For NiPdGe (P4/nmm), we look for the biaxial strain in the (001) plane that gives a density of 9.57 g/cm³ within 0.02 g/cm³. Each run is a calculation with PBEsol in GPAW 26.7.0. Only the settings -1.5, 0, +1.5 and +3 % can be used in the calculations.

At 0 %, the calculation yields 9.88 g/cm³.

Because the current value is too high and stretching a crystal usually lowers its density, the setting is moved accordingly. The run at +3 % gives 9.56 g/cm³.

This agrees with the target of 9.57 g/cm³ within the tolerance, which concludes the search after two runs.

Exactly 9.57 g/cm³ would be expected at about +2.91 %, by interpolation between the runs.